### Searching crystals of space group R3 for a wanted Grüneisen parameter

The target is a Grüneisen parameter of 1.14, within 0.03, among 12 crystals of space group R3. Each candidate's Grüneisen parameter is calculated in turn with PBEsol in VASP.

Below is the bulk modulus of each candidate, taken from earlier calculations.

```
candidate      bulk modulus (GPa)
Al3GaO6                     236.9
Mg2SiGeO6                   189.2
Ca3Ga3Ge2SnH3                52.9
Ni4Si3Ge                    184.7
Ru4Si3Ge                    221.7
TiCd2SnO6                   152.7
Co4Si3Ge                    226.7
BaSr2Al3Si3H3                54.2
Ba3Al3Si2GeH3                52.6
MgCdGe2O6                   167.0
Sr3Ga3SiGe2H3                53.5
Ba2SrAl3Ge3H3                51.3
```

Earlier results for crystals of space group R3 point to a rule that holds for most of them: a higher bulk modulus goes with a larger Grüneisen parameter. The candidates were picked on that basis.

I started with Co4Si3Ge. Its Grüneisen parameter comes out as 1.86. That is too high, so the next candidate has a lower bulk modulus: BaSr2Al3Si3H3, at 54.2 GPa. It gives 1.15. This is the crystal I was looking for, so the search ends here.